## Finding the pressure that gives VAlO4 (P-42_1m) a chosen change in volume per atom

Using MACE-MPA-0 in MACE, we vary the pressure for VAlO4 (P-42_1m) until its change in volume per atom comes to -4.6 %, within 0.3 %. Keep in mind that runs can be done only at 4, 8, 12 and 16 GPa.

The first run, at 4 GPa, gives -2.6 %. Starting from an extreme setting gave a value that is too high. That leaves settings on one side only, and the next run, with 12 GPa, gives -6.6 %. A straight line through the last two runs reaches the target at about 8.0 GPa. The nearest available setting is 8 GPa, which gives -4.8 %. This is within the tolerance, so the search ends here.